Reaching a target mean nearest-neighbour distance in TiSe2 (single layer) by varying the biaxial strain in its plane

The task is to find the biaxial strain in its plane that brings the mean nearest-neighbour distance of TiSe2 (single layer) to 2.521 Å, within 0.001 Å. Each run is a PBEsol calculation in VASP. Runs are available only at -2, -1, 0, +1 and +2 %.

The first run, at 0 %, gives 2.534 Å. At this point the value is too high. A known fact helps here: stretching a crystal usually moves its atoms apart. It points the search toward −1 %. The value for −1 % is 2.528 Å. A linear estimate from the last two runs points to about −2.2 %. The closest setting we can use is −2 %. The result there is 2.521 Å. The result is close enough to 2.521 Å. The search is complete after three runs.